Among 12 crystals that contain aluminium, we look for an elastic constant C33 of 133.06 GPa within 7.00 GPa, running r2SCAN calculations in the unnamed code for one candidate at a time. The table shows the mean nearest-neighbour distance of every candidate, taken from earlier calculations.

```
candidate   structure  mean nearest-neighbour distance (Å)
Sc2AlCo        P4/mmm                                2.792
Zr4Al2CN        P-3m1                                2.460
AlCuAg2         I-4m2                                2.733
TiAlAg2        P4/mmm                                2.780
Sc3AlN4        P4/mmm                                2.119
Nb3Al2WC2        P3m1                                2.325
AlCuIrRu         P4mm                                2.528
Al3Ga2InP6       P31m                                2.379
TiNbAlC         P-6m2                                2.316
NbAl2Ir        P4/mmm                                2.766
TaAlNiRu         P4mm                                2.594
Zr2AlC       P6_3/mmc                                2.486
```

The search relies on earlier results for crystals that contain aluminium, in which a larger mean nearest-neighbour distance mostly comes with a lower elastic constant C33.

Our first calculation, for TaAlNiRu, yields an elastic constant C33 of 258.02 GPa. To bring the value down, we take Sc2AlCo, a crystal with a larger mean nearest-neighbour distance of 2.792 Å. The result is 94.01 GPa. By linear estimate from the last two results, the target lies near a mean nearest-neighbour distance of 2.745 Å. The closest remaining candidate, AlCuAg2 at 2.733 Å, gives 156.87 GPa. The linear estimate through the last two points is a mean nearest-neighbour distance of 2.755 Å. The nearest candidate still open is NbAl2Ir, with 2.766 Å. The result is 262.70 GPa. The result for NbAl2Ir moves away from the target, against the rule of thumb, so mean nearest-neighbour distance does not decide everything. We continue the search. To bring the value down, we take TiAlAg2, a crystal with a larger mean nearest-neighbour distance of 2.780 Å. The result is 134.05 GPa. This crystal meets the criterion, and the search closes.